**The shear modulus of crystals that contain bismuth and the search for a match**

This search runs through 12 crystals that contain bismuth, one calculation at a time, until one has a shear modulus of 32.0 GPa, within 1.0 GPa. All calculations use PET-OMat-S in UPET.

Earlier calculations already provide the mean nearest-neighbour distance of each candidate, as listed below.

| candidate | structure | mean nearest-neighbour distance (Å) |
|---|---|---|
| Ga4InBi5 | R3m | 2.815 |
| Ga4In4Bi3SbAs4 | R3m | 2.605 |
| CuAgSnBi | Pmm2 | 2.710 |
| Li4Ag2BiSb | P-4m2 | 2.899 |
| TiCoBi | half-Heusler | 2.612 |
| Eu3BiP | P-6m2 | 2.984 |
| Ni3Sn2Bi2 | Cm | 2.654 |
| Al3BiSb2 | I-4m2 | 2.720 |
| InBi | NiAs type | 3.177 |
| Ca3Zn6Bi2As3P | P31m | 2.650 |
| Al2Ga2BiAs3 | Fmm2 | 2.524 |
| Ca4Bi2O | I4/mmm | 2.728 |

Earlier results for crystals that contain bismuth show that those with a larger mean nearest-neighbour distance mostly have a lower shear modulus. This trend guides the choice among the candidates.

The first candidate is Li4Ag2BiSb, whose shear modulus comes out at 12.4 GPa.

The result is below the target. Turning to a crystal with a smaller mean nearest-neighbour distance, we pick Ni3Sn2Bi2 (2.654 Å) and get 32.7 GPa.

That result lies within the tolerance, which makes this crystal the one being sought. The search ends after two runs.